Among 9 crystals that contain antimony, one was sought with a density of 3.328 g/cm³, within 0.080 g/cm³. The PET-MAD-S 1.6 calculations, run in UPET 0.3.1, took one candidate at a time. Each candidate's mean atomic mass was already available and is listed below.

| candidate | mean atomic mass (u) |
|---|---|
| Al2In6Sb2As5P (Imm2) | 87.0 |
| AlGaIn2Sb2As2 (Pmm2) | 90.0 |
| BiSb (wurtzite) | 165.4 |
| Al4Sb2PN (R3m) | 49.6 |
| Ga4Sb3P (Pmm2) | 84.4 |
| Al5Sb2P3 (Cm) | 47.1 |
| Al5Sb2P3 (R3m) | 47.1 |
| KNa2SbCl6 (P4/m) | 42.0 |
| AlIn5SbAs3P2 (P1) | 84.1 |

Earlier results for crystals that contain antimony showed that those with a higher mean atomic mass mostly had a higher density, and this guided the choice.

AlIn5SbAs3P2 was calculated first. Its density came to 5.084 g/cm³. With the result too high, the next pick was KNa2SbCl6, whose mean atomic mass was lower at 42.0 u. It gave 2.265 g/cm³. A straight line through the last two results put the target at a mean atomic mass of about 57.9 u. Of the remaining candidates, Al4Sb2PN came nearest, with 49.6 u, and it gave 3.773 g/cm³. Too high, and the search moved to a lower mean atomic mass, choosing Al5Sb2P3 (Cm) (47.1 u), which gave 3.294 g/cm³. This was the crystal in question, since its value lay within the tolerance of the target.